We need the biaxial strain in the (10-10) plane that brings the strain normal to the plane of TaCo6W (P-6m2) to -1.4 %, within 0.1 %. Runs are made with PBE in VASP 6.6.1. Results can be obtained only for -2, -1, +1 and +2 %.

At +1 %, the first calculation gives -0.7 %. The value so far is too high. Since a crystal that is stretched in a plane usually gets thinner across it, the next setting is +2 %. It gives -1.4 %. This is within the tolerance. The search ends after two runs.